We search 9 crystals that contain barium for a degree of spin polarisation near the Fermi level of 65.40 %, within 3.00 %, and calculate the degree of spin polarisation near the Fermi level for one candidate at a time with r2SCAN in the unnamed plane-wave code. We first relax all structures with PBEsol and then carry out the calculations on them.

We already know the mean atomic mass of all candidates, as the following table shows.

| candidate | structure | mean atomic mass (u) |
|---|---|---|
| Ba2MnFeO6 | P4/mmm | 48.14 |
| Ba2Mn3As2O2 | I4/mmm | 69.04 |
| Ba2ZnCoS4 | P4/mmm | 65.90 |
| Ba2VMnO6 | P4/mmm | 47.65 |
| Ba2MnCrO6 | P4/mmm | 47.76 |
| Ba2VCrO6 | P4/mmm | 47.36 |
| Ba2VMnO6 | Pmm2 | 47.65 |
| BaCaRu2O6 | Pm | 47.55 |
| BaTiGa4 | P6/mmm | 77.35 |

Earlier results show a trend for crystals that contain barium. When their mean atomic mass is higher, their degree of spin polarisation near the Fermi level is mostly lower, so I let this guide the choice.

The first candidate is BaTiGa4, and its degree of spin polarisation near the Fermi level is 2.87 %. This is below the target, so we pick a crystal with a lower mean atomic mass next: Ba2MnFeO6, with a mean atomic mass of 48.14 u. It gives 82.06 %. This is above the target, so we pick a crystal with a higher mean atomic mass next: Ba2ZnCoS4, with a mean atomic mass of 65.90 u. It gives 66.90 %. Ba2ZnCoS4 meets the target with 66.90 %, after three runs.